# Screening crystals that contain scandium for a given density

The aim is to find, among 14 crystals that contain scandium, one with a density of 6.8 g/cm³ (tolerance 0.1 g/cm³). Each candidate is calculated in turn with PBEsol in VASP. Each candidate with its known mean atomic mass:

```
candidate          mean atomic mass (u)
LaScNb2O8 (I-4)                   41.47
YScIn4N6 (Cm)                     56.43
Sc3SbTe5Se (Cm)                   97.36
LaSc2TiO6 (R32)                   37.27
LaScBe2O5 (Cc)                    31.32
Sc6InSnB2 (Fm-3m)                 52.49
ScGaP2 (P3m1)                     44.16
Sc2SnSe4 (I-4m2)                  74.93
ScPt (CsCl type)                 120.02
La2YScO6 (P-3m1)                  50.77
CuScO2 (P6_3/mmc)                 35.12
ScGa2InN4 (Cmmm)                  44.41
SrScFe4Ge4 (C2/m)                 64.65
Sc4ZnGa2Ru (R-3m)                 60.72
```

Among crystals that contain scandium, a higher mean atomic mass has mostly gone with a higher density in earlier results. The choice follows this. We start with YScIn4N6, which gives 6.0 g/cm³. Too low. Next is SrScFe4Ge4, with the higher mean atomic mass of 64.65 u, giving 6.8 g/cm³. That matches 6.8 g/cm³ within tolerance, and this crystal is the one looked for, found after two runs.